## Setting the minimum direct gap of GeSe (Pnma) by varying the number of layers

We search for the number of layers at which the minimum direct gap of GeSe (Pnma) equals 2.08 eV within 0.01 eV, using GLLB-SC in GPAW 26.7.0. All calculations start from structures that had been relaxed with rVV10. Runs can only be done at 1, 2, 3 and 4 layers. Nothing in between is available.

The first run, at 3 layers, gives 1.85 eV. The first value lies below the target. Which way to move is not yet known, so a second run follows at 4 layers, with 1.81 eV.

Since the last step led away from the target, we go to the other side, to 1 layer, and obtain 2.08 eV. The target of 2.08 eV is met within the tolerance, and the search finishes after three runs.